### Which biaxial strain in the (0001) plane gives MgZnO2 (P3m1) the wanted mean nearest-neighbour distance

The task is to find the biaxial strain in the (0001) plane that gives MgZnO2 (P3m1) a mean nearest-neighbour distance of 1.988 Å within 0.001 Å. Each run is a PBE+D3 calculation in Quantum ESPRESSO 7.5. Calculations can only be done at 0, +0.5, +1 and +1.5 %.

The first run, at 0 %, gives 1.985 Å. So far the value is too low. The next setting follows from the fact that stretching a crystal usually moves its atoms apart, which points to +1 %. Its result is 1.992 Å. Linearly, the last two runs point to about +0.43 %. The nearest setting is +0.5 %, and the calculation there gives 1.988 Å. With this result inside the tolerance, the search is complete after three runs.